At which pressure does the volume per atom of AgSbSe2 (P3m1) reach 26.712 Å³, within 0.200 Å³? This is answered by calculations with r2SCAN in VASP. Runs can be carried out at 0, 2, 4 and 6 GPa, and at no other setting.

We begin at 4 GPa, which yields 27.672 Å³. Result so far: too high. Physical basis for the next step: pressure lowers the volume per atom. Next setting: 6 GPa, giving 26.749 Å³. This is within the tolerance, so the search ends.